Searching crystals of two elements for a target density

The target is a density of 7.98 g/cm³, within 0.30 g/cm³. There are 10 crystals of two elements to choose from. Candidates are calculated one by one, using LDA in the unnamed code.

The table lists the mean atomic mass of each candidate. These values are already known.

```
candidate    structure  mean atomic mass (u)
Zr3Ag       Cu3Au type                  95.4
YAu               Cmcm                 142.9
CsBr         CsCl type                 106.4
WC               P-6m2                  97.9
MgS        zinc blende                  28.2
ScAl3           I4/mmm                  31.5
TiAl2             Cmmm                  33.9
ZrRh3       Cu3Au type                 100.0
RbAu         CsCl type                 141.2
VSe2         CdI2 type                  69.6
```

The choice is guided by earlier results. In crystals of two elements, the mean atomic mass and the density mostly rise together. A higher mean atomic mass points to a higher density. The first calculation is for CsBr. It gives a density of 4.98 g/cm³. The value is too low. The next crystal, RbAu, has a higher mean atomic mass: 141.2 u. It gives 7.90 g/cm³. That is close enough to 7.98 g/cm³. So this crystal is the answer. It took two runs.